Among 9 crystals of space group P422, one with a lattice parameter a of 5.55 Å, within 0.06 Å, is sought. Candidates are calculated one at a time with PET-OMat-S in UPET 0.3.1. Known mean atomic mass of the candidates:

| candidate | mean atomic mass (u) |
|---|---|
| ZrHfSn2O8 | 52.9 |
| ZrHfGe2O8 | 45.2 |
| Hf8AlGe3 | 139.4 |
| Ta8CoNi3 | 140.2 |
| TaVTe8 | 125.3 |
| HfTi2NbO8 | 41.3 |
| NiPtRh2Pb8 | 176.4 |
| TaVS8 | 48.8 |
| HfTi2GeO8 | 39.6 |

For crystals of space group P422, earlier results link a higher mean atomic mass mostly to a larger lattice parameter a. The search uses this to choose candidates. The search starts with ZrHfGe2O8, whose lattice parameter a comes out as 5.16 Å. This is too low, so a crystal with a higher mean atomic mass comes next: ZrHfSn2O8, with 52.9 u. It gives 5.21 Å. The result is too low, so TaVTe8 follows, with a higher mean atomic mass of 125.3 u. It yields 6.66 Å. Mean atomic mass of the wanted crystal, as inferred from the results and the search rule: between 52.9 u and 125.3 u. No untried candidate lies in this range, so the search stops here. The closest value, 5.21 Å, belongs to ZrHfSn2O8.